Which of 10 crystals of space group R3m has an effective electron mass of 0.379 mₑ, to within 0.010 mₑ? We calculate the effective electron mass for one candidate at a time, using LAK in VASP 6.6.1. We start from structures that had already been relaxed with PBE.

We start from what earlier calculations have already established, namely the band gap of each candidate, given in the table that follows.

| candidate | band gap (eV) |
|---|---|
| Al5SbAs3P | 1.07 |
| Cd5Hg3SeS7 | 0.34 |
| Cu3TeS3Cl | 1.05 |
| ZnPbTeSe | 0.94 |
| Y2Sc2InN5 | 1.21 |
| CdPbTeSe | 0.58 |
| HfTiPb2O6 | 3.18 |
| Mg2Zn5CdS8 | 2.64 |
| HgPbTeSe | 0.38 |
| Sc4InN5 | 2.44 |

For crystals of space group R3m, earlier results indicate that band gap and effective electron mass mostly rise together: those with a larger band gap tend to have a larger effective electron mass. We let this steer the search.

Beginning with Y2Sc2InN5, we find 0.414 mₑ.

The value lies above the target, so the next candidate should have a smaller band gap. We take Al5SbAs3P, with 1.07 eV, and obtain 0.371 mₑ.

We have therefore found the crystal we were looking for, after two runs in total.